## A crystal with a given maximum zone-centre phonon frequency without LO shift among crystals that contain magnesium

Goal: a maximum zone-centre phonon frequency without LO shift of 339 cm⁻¹, within 20 cm⁻¹, among 12 crystals that contain magnesium. Candidates are calculated singly with MACE-MPA-0+D3(BJ) in MACE. Before the search, the volume per atom of each candidate is known from previous calculations, as listed below.

```
candidate          structure  volume per atom (Å³)
MgZnIn4O8              F-43m                12.918
Mg2ZnCd2S5              Imm2                22.867
KMgF3       cubic perovskite                12.904
MgZn2CdO4                R3m                13.096
Mg2ZnCl6                C2/m                21.616
Mg2Zn4Se5S              P3m1                23.362
Mg3Zn2CdS6              P3m1                21.863
Mg2CdAs2               P-3m1                21.838
MgHfAl2O6                R32                 9.433
MgCd2HgS4                 Cm                24.712
Mg2Zn3HgS6              P3m1                21.484
Mg2GeSnO6                 R3                10.474
```

Earlier results hold a useful trend for crystals that contain magnesium. Their maximum zone-centre phonon frequencies without LO shift mostly fall as their volumes per atom rise, so a larger volume per atom points to a lower maximum zone-centre phonon frequency without LO shift, and this guides the choice.

1. For the first candidate, Mg2GeSnO6, the result is 696 cm⁻¹.
2. Above the target: the next choice is Mg2Zn4Se5S, with a larger volume per atom of 23.362 Å³, giving 327 cm⁻¹.

Mg2Zn4Se5S reaches the target, at 327 cm⁻¹, after two runs in total.